## Controlling the lattice parameter a of TiSi5N8 (I-4) with the pressure

The task is to find the pressure that gives TiSi5N8 (I-4) a lattice parameter a of 6.558 Å within 0.004 Å. Each run is a GFN1-xTB calculation in tblite. We can run the calculations at 0, 3, 6 and 9 GPa and at no other setting.

A first calculation at 0 GPa returns 6.618 Å. So far the value is too high. The next setting follows from the fact that pressure usually shortens the lattice parameters, which points to 3 GPa. Its result is 6.587 Å.

From the last two runs, a linear estimate lands at about 5.8 GPa. At 6 GPa, the closest setting available, the result is 6.557 Å. The value is acceptably close to 6.558 Å, so no further runs are needed.